## Finding the pressure that gives AlCoAg2 (P4/mmm) the volume per atom I want

To find the pressure at which AlCoAg2 (P4/mmm) has a volume per atom of 14.039 Å³ (within 0.030 Å³), I ran a series of PBEsol calculations with VASP. We can run the calculation at 0, 2, 4 and 6 GPa and at no other setting.

A first calculation at 0 GPa comes out at 14.224 Å³.

The value so far is too high, and since pressure lowers the volume per atom, the next setting to try is 2 GPa, which gives 14.040 Å³. This is close enough to the target of 14.039 Å³, and the search ends after two runs.